### Search among crystals of three elements for a specified Young's modulus

To find which of 9 crystals of three elements reaches a Young's modulus of 215 GPa (within 10 GPa), candidates were run one by one with MACE-MPA-0 in MACE.

The table below lists the volume per atom of each candidate, taken from earlier calculations.

```
candidate,volume per atom (Å³)
InCu7O4 (C2/m),14.44
Zr5VN6 (C2/m),11.80
Fe2CoRh (Cmmm),12.70
GaAlAs2 (P3m1),23.62
Ag3Pd3Sn2 (Pmm2),17.79
Ga3In5Pt4 (P-43m),21.16
Sc5InN6 (C2/m),11.69
VMnSi4 (C2/m),12.04
Au2SnBi (P-6m2),25.19
```

Guided by earlier results for crystals of three elements, where a larger volume per atom mostly came with a lower Young's modulus, the search picks candidates accordingly.

First up is VMnSi4, at 298 GPa.

That is too high, so a crystal with a larger volume per atom is next: InCu7O4, with a volume per atom of 14.44 Å³. It gives 23 GPa.

The next choice follows a straight line through the last two results, which reaches the target at a volume per atom near 12.76 Å³. Nearest remaining is Fe2CoRh (12.70 Å³), with 220 GPa.

Target of 215 GPa met. This crystal is the one the search was after.